Calculations with r2SCAN+rVV10 in VASP were made, one candidate at a time, to find which of 10 crystals of three elements had a maximum zone-centre phonon frequency without LO shift of 746.0 cm⁻¹ within 20.0 cm⁻¹.

The table below lists the mean nearest-neighbour distance of each candidate, taken from earlier calculations.

| candidate | structure | mean nearest-neighbour distance (Å) |
|---|---|---|
| ZrSiC2 | R3m | 1.80 |
| GeSnO4 | Cmmm | 1.92 |
| HfSiSe | P4/nmm | 2.67 |
| SiGeSn2 | P-4m2 | 2.62 |
| ZrGeO4 | I-4m2 | 1.93 |
| BSbP2 | P-3m1 | 2.11 |
| HgAs2O6 | P-31m | 1.90 |
| Bi2Te2S | R-3m | 3.02 |
| ScInN2 | P4/mmm | 2.29 |
| GeSb2Se4 | R3m | 2.77 |

The choice was guided by earlier results for crystals of three elements, in which a larger mean nearest-neighbour distance mostly went with a lower maximum zone-centre phonon frequency without LO shift.

For GeSnO4, the first candidate, the maximum zone-centre phonon frequency without LO shift came out as 831.8 cm⁻¹.

Being too high, the result pointed to a larger mean nearest-neighbour distance. ZrGeO4 (1.93 Å) was calculated next and gave 741.7 cm⁻¹.

This was the crystal that was sought, and the search stopped after two runs.